Control of the volume per atom of WMo3S8 (Imm2) by strain along [100] under uniaxial stress

The aim was to find the strain along [100] under uniaxial stress that brings the volume per atom of WMo3S8 (Imm2) to 17.411 Å³, within 0.020 Å³. The calculations used PET-OMat-S+D3(BJ) in UPET 0.3.1. Only the settings -1.5, -0.75, 0, +0.75 and +1.5 % can be computed.

The starting point was 0 %, which gave 17.527 Å³. So far the result is too high. It is known that stretching a crystal usually gives it more volume. The search therefore moves to −0.75 %. There the value is 17.446 Å³. The last change moved toward the target but fell short. A run further on, at −1.5 %, gave 17.361 Å³. No available setting meets the tolerance. The results for −1.5 % and −0.75 %, two adjacent settings, lie on either side of 17.411 Å³. The better of these is −0.75 %, giving 17.446 Å³. Interpolating linearly between them, the target would be reached at about −1.06 %.